Adjusting biaxial strain in the (001) plane to reach a target volume per atom in Ta2O5 (Pmmn)

The task is to find the biaxial strain in the (001) plane that brings the volume per atom of Ta2O5 (Pmmn) to 14.124 Å³ within 0.050 Å³. To this end, calculations were performed with SevenNet-0 in SevenNet. The available settings are limited to -2.4, -1.2, 0, +1.2 and +2.4 %, and calculations at intermediate values are not possible.

The initial run was made at −1.2 % and produced 13.951 Å³. Because stretching a crystal usually gives it more volume, a value that is too low indicates which side of the range to pursue. The run at 0 % was chosen on that basis and yields 14.156 Å³. The result is within the tolerance, so no further runs are required. If the runs are interpolated, 14.124 Å³ exactly is expected at approximately −0.19 %.